# Selecting from crystals with the rock-salt structure by maximum zone-centre phonon frequency without LO shift

We seek, among 10 crystals with the rock-salt structure, one with a maximum zone-centre phonon frequency without LO shift of 129 cm⁻¹ (tolerance 10 cm⁻¹). Candidates are calculated one by one with PW91 in Quantum ESPRESSO 7.5.

Earlier calculations give the volume per atom of each candidate, listed below.

```
candidate  volume per atom (Å³)
TiN                         9.6
KCl                        32.0
TiC                        10.2
ScN                        11.5
HfC                        12.6
YSb                        29.8
InN                        13.0
YAs                        24.7
ZnO                        10.1
YP                         22.8
```

For crystals with the rock-salt structure, earlier results show the maximum zone-centre phonon frequency without LO shift is mostly lower where the volume per atom is larger. That points the way.

We begin with YSb, which gives 159 cm⁻¹.

Above target, so the next candidate has a larger volume per atom. This is KCl, at 32.0 Å³, giving 129 cm⁻¹.

This is the crystal we were looking for, so the search ends here.